Target: lattice parameter a of 6.0238 Å, tolerance 0.0200 Å. Candidates: 11 crystals with the half-Heusler structure. Method: WC. Program: GPAW 26.7.0. Calculations are made one candidate at a time. Candidates and their known mean atomic mass:

```
candidate	mean atomic mass (u)
TiCoSb	76.2
ScNiSb	75.1
ZrCoP	60.4
ZrCoBi	119.7
ZrCoSb	90.6
ScAuSn	120.2
TiAlMo	56.9
TiCuMo	69.1
ZnAgN	62.4
ZrCoAs	75.0
NbNiSi	59.9
```

The choice is guided by earlier results for crystals with the half-Heusler structure: in these, the lattice parameter a is mostly larger where the mean atomic mass is higher. Candidate 1: ZrCoP. Calculated lattice parameter a: 5.6470 Å. The value is too low. ZrCoSb, with its higher mean atomic mass of 90.6 u, is calculated next and yields 6.0259 Å. The search is complete: the crystal sought has been identified after two runs.